At which biaxial strain in the (001) plane does the strain normal to the plane of Y3TaO7 (Cmcm) come to 0.680 %, within 0.100 %? The question is addressed by calculations with PET-OMat-S, carried out in UPET 0.3.1. Because the runs were restricted to -2, -1, +1 and +2 %, intermediate settings are not considered here.

Starting at -2 %, the calculation returns 1.456 %. As the result is too high and a crystal that is stretched in a plane usually gets thinner across it, the search moves to +1 %. That run gives -0.656 %.

Drawing a straight line through the two most recent results puts the target near -0.9 %. The closest setting that can be used, -1 %, yields 0.698 %. In total three runs were needed, as this result falls within the tolerance.